For Cu (hcp), I searched for the pressure that gives a mean nearest-neighbour distance of 2.543 Å within 0.002 Å, using calculations with PBE in SIESTA 5.4.2. Only 0, 3, 6 and 9 GPa could be used as settings in my runs.

At 0 GPa, where I began, the value came out as 2.557 Å. Because pressure usually brings the atoms closer together, and my value was too high, I tried 3 GPa next and obtained 2.542 Å. Since this lies within the tolerance, I took it as the final result and stopped.